Screening crystals of space group Cm by formation energy

Which of 14 crystals of space group Cm has a formation energy of −1.17 eV/atom, within 0.05 eV/atom? The formation energy is calculated for one candidate at a time, with PET-OMAD-S+D3(BJ) in UPET.

The mean atomic mass of each candidate is already known:

| candidate | mean atomic mass (u) |
|---|---|
| KYCd2Cl8 | 53.0 |
| YAl2In2N5 | 44.3 |
| AlGaInAs3 | 72.7 |
| Al3GaB2N6 | 21.4 |
| Al3SbAsP | 51.4 |
| Sc2Al3GaN6 | 27.1 |
| Al2GaIn3Sb6 | 99.9 |
| GeSnBi4Se8 | 118.5 |
| ScAl4GaIn2N8 | 35.3 |
| Sc2AlGaInN5 | 37.1 |
| ScAl2N3 | 23.5 |
| W3MoSe2S6 | 83.1 |
| Al4SbAsP2 | 45.8 |
| Ga5SbAs2P2 | 68.2 |

For crystals of space group Cm, earlier results help. When the mean atomic mass is higher, the formation energy is mostly higher as well. The choice follows this trend.

The first candidate is Ga5SbAs2P2. Its formation energy comes out at −0.25 eV/atom.

The value is above the target. Next is Al3GaB2N6, with a lower mean atomic mass of 21.4 u. It gives −1.15 eV/atom.

That is close enough to −1.17 eV/atom. The search ends after two runs.